One candidate at a time, r2SCAN calculations in the unnamed plane-wave code give the ionisation energy of 10 films that contain potassium, until one reaches 7.820 eV within 0.100 eV. Previous calculations supply the following values of band gap:

\begin{tabular}{lrrr}
\hline
candidate & crystal structure & film & band gap (eV) \\
\hline
KAlHF3(100) & – & 7 Å, H at the surface & 6.417 \\
KAlBrF3(100) & – & 7 Å, Br at the surface & 5.137 \\
K3Na2Cl5(110) & – & 11 Å, Na at the surface & 4.680 \\
KBrO3(11-20) & R3m & 5.9 Å & 5.083 \\
KCaCO3F(11-20) & P-6m2 & 7.7 Å & 4.568 \\
KNa2AsO4(100) & I-42m & 8.6 Å & 3.872 \\
KSbO3(10-11) & R-3 & 4.5 Å & 3.177 \\
CsKY2F8(11-20) & – & 8 Å, Cs at the surface & 7.192 \\
K2ZnCdBi2(11-20) & P-6m2 & 4.8 Å & 1.271 \\
KNaSe(110) & half-Heusler & 12.9 Å & 2.286 \\
\hline
\end{tabular}

Previous work on films that contain potassium shows that their band gaps and ionisation energies mostly increase together, which guides the selection.

The first candidate is KBrO3(11-20), with an ionisation energy of 6.899 eV.

To raise the result, we choose KAlHF3(100), whose band gap of 6.417 eV is larger. The calculation gives 7.454 eV.

Too low. The next candidate should have a larger band gap, so we take CsKY2F8(11-20) (7.192 eV). Its result is 7.750 eV.

This crystal is therefore the one sought, and the search ends after three runs.